# Searching crystals that contain nitrogen for a chosen elastic constant C12

To find an elastic constant C12 of 182.91 GPa, within 8.00 GPa, among 11 crystals that contain nitrogen, we evaluate the candidates one at a time with MACE-MPA-0 in MACE. Earlier calculations supply the volume per atom for all candidates, and the table below lists them.

| candidate | structure | volume per atom (Å³) |
|---|---|---|
| LaN | rock salt | 18.6 |
| V3InN4 | Pm-3m | 10.2 |
| VCrMo2N4 | P-6m2 | 9.3 |
| TiVN | P4/nmm | 11.0 |
| HfMoN | P3m1 | 13.4 |
| ZrTaN2 | P-6 | 12.3 |
| Ga6As3P2N | P3m1 | 20.7 |
| HfTiN2 | P3m1 | 10.7 |
| Nb4MoC2N3 | P-6m2 | 10.9 |
| ScNbBr2N2 | P-6m2 | 18.8 |
| ZnSi2GeN4 | I-4 | 11.6 |

The search draws on a trend among crystals that contain nitrogen: in earlier results, those with a larger volume per atom mostly show a lower elastic constant C12.

For the first candidate, TiVN, the calculation gives 126.82 GPa.

To raise the result, the next candidate is VCrMo2N4, whose volume per atom of 9.3 Å³ is smaller. It gives 270.84 GPa.

A linear estimate calls for a volume per atom of about 10.3 Å³. The nearest candidate still untried is V3InN4, at 10.2 Å³, and its result is 176.65 GPa.

The search therefore ends with this crystal, after three runs.